Among 12 crystals of space group C2/m, the aim was to find one with a shear modulus of 154.2 GPa, within 6.0 GPa. Each candidate was calculated separately with PET-OMat-S in UPET. For each candidate, the formation energy was known from earlier calculations. The values were as follows.

| candidate | formation energy (eV/atom) |
|---|---|
| W3Mo5N8 | -0.4100 |
| AgHgPd2 | -0.0790 |
| ZrHf2MoC4 | -0.7288 |
| Ti5SnN6 | -1.2084 |
| Al3Cu3Ru4 | -0.1559 |
| CrMo3N2 | -0.2684 |
| HfTiC2 | -0.8877 |
| Nb5Te2S2 | -0.6421 |
| MnFeCo2 | 0.0465 |
| YSc2N3 | -1.8619 |
| Na4NiPdAs4 | -0.3869 |
| Fe3Te4 | -0.0316 |

Since earlier results for crystals of space group C2/m mostly paired a higher formation energy with a lower shear modulus, this was used to decide which candidate to try.

For the first candidate, AgHgPd2, the shear modulus was 33.5 GPa. This was too low, so a crystal with a lower formation energy was chosen next: HfTiC2, whose formation energy was -0.8877 eV/atom. It gave 157.4 GPa. This crystal was therefore the one sought, found after two runs.